A computational search of crystals that contain rhodium for a specified Sommerfeld coefficient

Among 12 crystals that contain rhodium, the aim is a Sommerfeld coefficient of 5.4 mJ/(K²·mol of atoms) (tolerance 0.3 mJ/(K²·mol of atoms)). Candidates are calculated one by one using PBEsol+DMFT in w2dynamics 1.1.5 on the bands of Quantum ESPRESSO 7.5. The structures used here were obtained from an earlier relaxation with r2SCAN. The calculations assume a paramagnet at 600 K.

For each candidate, the maximum instantaneous d-shell moment is known from earlier calculations and is listed below.

| candidate | structure | max. instantaneous moment of a d shell (μB) |
|---|---|---|
| In2Rh | P4/mmm | 1.14 |
| Cr3Rh5 | Amm2 | 2.78 |
| RhSn | P2_13 | 1.14 |
| V3Rh5 | Amm2 | 1.97 |
| Rh2W | Cmcm | 1.27 |
| Li4AlGaRh2 | P-4m2 | 1.07 |
| NbRh | P4/mmm | 1.73 |
| Pt2Rh | I4/mmm | 1.30 |
| VRh | CsCl type | 2.16 |
| AuRh3 | Cu3Au type | 1.31 |
| GaRh | CsCl type | 1.17 |
| Rh2Ir | Immm | 1.30 |

The choice of the next candidate follows a trend seen in earlier results for crystals that contain rhodium: a larger maximum instantaneous d-shell moment mostly accompanies a larger Sommerfeld coefficient. First, VRh is calculated, yielding 14.0 mJ/(K²·mol of atoms). The value is too high. Next comes Li4AlGaRh2, with a smaller maximum instantaneous d-shell moment of 1.07 μB, giving 0.8 mJ/(K²·mol of atoms). The last two results, joined by a straight line, point to a maximum instantaneous d-shell moment of roughly 1.45 μB. AuRh3, with 1.31 μB, is nearest among those left and returns 7.2 mJ/(K²·mol of atoms). A linear estimate from the last two results places the target near a maximum instantaneous d-shell moment of 1.24 μB. The closest remaining candidate, Rh2W at 1.27 μB, yields 2.1 mJ/(K²·mol of atoms). Since the value lies below the target, we choose Pt2Rh, a crystal with a larger maximum instantaneous d-shell moment (1.30 μB). It returns 5.5 mJ/(K²·mol of atoms). With the target of 5.4 mJ/(K²·mol of atoms) met, this crystal is the one sought, found after five runs.